To find which of 13 crystals of two elements reaches a maximum zone-centre phonon frequency without LO shift of 350.04 cm⁻¹ to within 30.00 cm⁻¹, candidates were calculated in turn using PET-MAD-S 1.6 as implemented in UPET. The candidates and their mean nearest-neighbour distance, as known from earlier calculations, are set out below.

```
candidate           mean nearest-neighbour distance (Å)
GeO2 (P4_2/mnm)                                    1.88
SrIn3 (Cu3Au type)                                 3.40
AlPt7 (Fm-3m)                                      2.77
Al2In (CdI2 type)                                  2.87
LaH2 (fluorite)                                    2.46
K3As (Fm-3m)                                       3.49
AlRu3 (Immm)                                       2.52
V3Pd2 (I4/mmm)                                     2.58
TaW3 (P2/m)                                        2.76
Li3Cd (Fm-3m)                                      2.85
Rh9Mo (P-6m2)                                      2.68
TaGe (P6_3/mmc)                                    2.53
Si2Sn (Imm2)                                       2.44
```

Among crystals of two elements, a larger mean nearest-neighbour distance has in earlier results mostly gone with a lower maximum zone-centre phonon frequency without LO shift, which served as a guide in choosing the next candidate.

1. The search begins with Si2Sn, which gives 467.70 cm⁻¹.
2. The result lies above the target, and the search moves to a larger mean nearest-neighbour distance. For Rh9Mo (2.68 Å) the calculation yields 244.55 cm⁻¹.
3. A linear estimate from the two latest results places the target near a mean nearest-neighbour distance of 2.57 Å. The nearest remaining crystal is V3Pd2 (2.58 Å), which yields 329.25 cm⁻¹.

This crystal is therefore the one that was sought, and the search ended there.